We are given 12 crystals of space group C2/m. We look for one whose volume per atom equals 31.95 Å³ to within 0.60 Å³. Each candidate is calculated separately with PBE+D3(BJ) in the unnamed code.

We already have the mean atomic mass for each crystal. It is shown in the table.

| candidate | mean atomic mass (u) |
|---|---|
| Sn2SeS3 | 69 |
| ZrSeS | 67 |
| Sb2Te3 | 125 |
| Bi2IBr | 156 |
| GaSbTe3 | 115 |
| As2Se2S | 68 |
| LiAsI4 | 98 |
| Zr3Se2S4 | 62 |
| WMoS4 | 68 |
| Ti3Br4Cl2F6 | 43 |
| VWS4 | 61 |
| InBiTe3 | 141 |

For crystals of space group C2/m, earlier results link the mean atomic mass to the volume per atom. A higher mean atomic mass mostly comes with a larger volume per atom. The search follows this trend. We start with GaSbTe3. The calculation gives 28.84 Å³. The result falls short of the target. The next candidate should have a higher mean atomic mass. We take Sb2Te3, whose mean atomic mass is 125 u, and obtain 30.92 Å³. We draw a straight line through the last two results. It reaches the target near a mean atomic mass of 130 u. The closest candidate left is InBiTe3 (141 u), which gives 32.06 Å³. This is within the tolerance. So this crystal is the one we were looking for.